# Finding the biaxial strain in the (0001) plane at which CuPt (P3m1) reaches a target mean nearest-neighbour distance

For CuPt (P3m1), where does the mean nearest-neighbour distance hit 2.5823 Å, to within 0.0005 Å, as we vary the biaxial strain in the (0001) plane? We find out with r2SCAN in VASP 6.6.1. Keep in mind, though, that runs are possible at 0, +0.75, +1.5 and +2.25 % and nowhere in between.

The first run is at 0 %, and it comes out at 2.5889 Å.

The first run lay at the limit of the available settings, and its value is too high. Of the settings left, +1.5 % is taken next. The result is 2.5825 Å. That result is within the tolerance, and the search ends.